### Biaxial strain in the (001) plane as a route to a target strain normal to the plane in Zn2SiGeN4 (Pc)

At which biaxial strain in the (001) plane does the strain normal to the plane of Zn2SiGeN4 (Pc) reach −0.7 %, within 0.1 %? Calculations with MACE-MPA-0 in MACE answer this. Runs can only be done at -2, -1, +1 and +2 %.

The first run, at −1 %, gives 0.7 %. The current result is too high, and a crystal that is stretched in a plane usually gets thinner across it. The search therefore continues with +2 %, which gives −1.3 %.

Drawing a straight line through the last two results puts the target near +1.1 %. The next run is at +1 %, the nearest setting available, and gives −0.7 %. This is within the tolerance. The search is complete.